## How to screen sheets that contain hydrogen for a target electron affinity

Using HSE06@PBE in GPAW, we will calculate the electron affinity of 10 sheets that contain hydrogen one by one until we find one at 1.102 eV, allowing a deviation of 0.050 eV. These calculations start from structures that had already been relaxed with r2SCAN+D3(BJ).

Since the band gap of each candidate was calculated earlier, we can list it right away:

<table>
<tr><th>candidate</th><th>form</th><th>band gap (eV)</th></tr>
<tr><td>Mg2H2O3</td><td>single layer</td><td>4.254</td></tr>
<tr><td>LiHO</td><td>4 layers</td><td>5.509</td></tr>
<tr><td>MgCdH4O4</td><td>single layer</td><td>4.175</td></tr>
<tr><td>CaH2O2</td><td>single layer</td><td>5.376</td></tr>
<tr><td>ZnH2O2</td><td>4 layers</td><td>4.225</td></tr>
<tr><td>SnH4N2F2</td><td>single layer</td><td>4.995</td></tr>
<tr><td>ZnCdH4O4</td><td>single layer</td><td>3.970</td></tr>
<tr><td>CdH2O2</td><td>4 layers</td><td>3.454</td></tr>
<tr><td>AlHO2</td><td>single layer</td><td>5.875</td></tr>
<tr><td>SiH</td><td>4 layers</td><td>2.784</td></tr>
</table>

Here a trend helps: among sheets that contain hydrogen, a larger band gap mostly goes with a smaller electron affinity, according to earlier results. This guides which candidate to try next. First on the list is SnH4N2F2, which gives an electron affinity of 1.871 eV. Because the result is too high, we choose AlHO2, whose band gap of 5.875 eV is larger. Its result is 1.056 eV. That value is close enough to the target of 1.102 eV, and this crystal is the one the search was after. It took two runs.